Search among films with (010) faces by electron affinity

An electron affinity of 4.6 eV, within 0.2 eV, is the target for a search among 14 films with (010) faces. Each candidate is calculated in turn with PBE in CP2K.

Earlier calculations give the band gap of every candidate, as listed in the following table.

| candidate | crystal structure | film | band gap (eV) |
|---|---|---|---|
| Pb6Se5S(010) | C2/m | 19.7 Å | 0.21 |
| HfGeN2O(010) | Cc | 9.3 Å | 1.67 |
| YF3(010) | Pnma | 10.4 Å | 7.18 |
| TiGeO4(010) | Cmmm | 6.5 Å | 1.70 |
| Zn5Te2SeS2(010) | Imm2 | 6.2 Å | 1.42 |
| SnSiO4(010) | Cmmm | 9.7 Å | 1.01 |
| AlIn4As5(010) | Cm | 6.5 Å | 0.51 |
| ZrHfO4(010) | Pmmn | 7.2 Å | 3.63 |
| Ga2Se3(010) | Cc | 12.0 Å | 1.25 |
| AlGa4As5(010) | Cm | 8.2 Å | 1.13 |
| LaBO3(010) | P2_1/m | 10.3 Å | 4.00 |
| Ca2ClF3(010) | – | 8 Å, Cl at the surface | 3.35 |
| TaNO(010) | P2_1/c | 10.1 Å | 0.74 |
| ZnGeN2(010) | Pna2_1 | 9.7 Å | 1.55 |

Among films with (010) faces, a larger band gap has mostly gone with a smaller electron affinity in earlier results. The choice of candidate is guided by this.

The first candidate is YF3(010), with a calculated electron affinity of 2.1 eV.

A smaller band gap is sought because the last value is too low. The candidate ZrHfO4(010) (3.63 eV) is taken and gives 2.4 eV.

As the last value lies below the target, AlIn4As5(010), with a smaller band gap of 0.51 eV, follows. It yields 4.5 eV.

This is the crystal that was looked for. The search is concluded after three runs.